## Mean nearest-neighbour distance of WS2 (P6_3/mmc) as a function of biaxial strain in the (0001) plane

This entry determines the biaxial strain in the (0001) plane at which WS2 (P6_3/mmc) attains a mean nearest-neighbour distance of 2.427 Å, within a tolerance of 0.001 Å. The calculations use rev-vdW-DF2 and were run in Quantum ESPRESSO 7.5. Calculations can be performed only at the following settings: -0.75, 0, +0.75 and +1.5 %.

The search begins at 0 %, where the value obtained is 2.417 Å. At this stage the result is too low. It is known that stretching a crystal usually moves its atoms apart, and the search therefore moves to +0.75 %, where the value is 2.422 Å. On a linear estimate from the preceding two runs, the target should be met near +1.50 %. The next run is at +1.5 %, the nearest setting available, and gives 2.427 Å. This value lies within the tolerance, so no further runs are needed.

A complete list of the runs, arranged in the order in which they were made, is given below.

```
strain (%)	mean nearest-neighbour distance (Å)
0	2.417
0.75	2.422
1.5	2.427
```